The task is to find which of 8 sheets that contain gallium has a band gap of 2.013 eV, give or take 0.070 eV. Each candidate is calculated in turn with PBE, using Quantum ESPRESSO 7.5.

Here is the mean nearest-neighbour distance for each candidate, as found in earlier calculations.

| candidate | mean nearest-neighbour distance (Å) |
|---|---|
| GaSe | 2.482 |
| GaSb | 2.567 |
| LiGaSeS | 2.458 |
| Ga2SeS | 2.428 |
| Ga4Te2SeS | 2.510 |
| KGaSeS | 2.781 |
| ZnGa2P2I2 | 2.439 |
| NaGaSeS | 2.628 |

Earlier results for sheets that contain gallium show that those with a larger mean nearest-neighbour distance mostly have a smaller band gap. This trend guides the choice among the candidates. First in line is LiGaSeS, with a result of 0.000 eV. The last result lies below the target, which calls for a smaller mean nearest-neighbour distance. The candidate Ga2SeS, at 2.428 Å, yields 2.014 eV. That result lies within the tolerance, which makes this crystal the one being sought. The search ends after two runs.